Finding which of the 13 crystals that contain arsenic has a volume per atom of 23.0 Å³, within 0.7 Å³, meant calculating the candidates one after the other, which I did with PBEsol in VASP.

The table below lists the mean atomic mass of each candidate, which was already known.

| candidate | structure | mean atomic mass (u) |
|---|---|---|
| CaCd2As2 | P-3m1 | 82.95 |
| Ga2SbAs2P | I-4m2 | 73.67 |
| B2AsN | P-4m2 | 27.64 |
| GaIn4As5 | Cm | 90.36 |
| InCd2AsO2 | I4/mmm | 74.43 |
| Ca6As2IBr3Cl2 | Pmm2 | 59.13 |
| KYCdAs2 | Cmc2_1 | 78.05 |
| Al2In2Bi2AsP | Cmm2 | 100.93 |
| Co2Cu2AsP | P4mm | 58.48 |
| InAsP2 | Cm | 62.92 |
| SbAs | P2_1/m | 98.34 |
| LiInAsCl | R3m | 58.03 |
| ZnCdSn2As4 | I-4 | 89.36 |

Since earlier results for crystals that contain arsenic show that a higher mean atomic mass mostly comes with a larger volume per atom, I let this guide the choice. To begin with I took ZnCdSn2As4, which gave 26.5 Å³. To bring the value down, the next candidate needed a lower mean atomic mass, so I took InCd2AsO2 (74.43 u), which gave 17.6 Å³. From a straight line through the last two results I estimated a mean atomic mass of about 83.49 u, and CaCd2As2, at 82.95 u, was the closest one still untried. Its result was 23.5 Å³. This is therefore the crystal the search was meant to find, reached after three runs.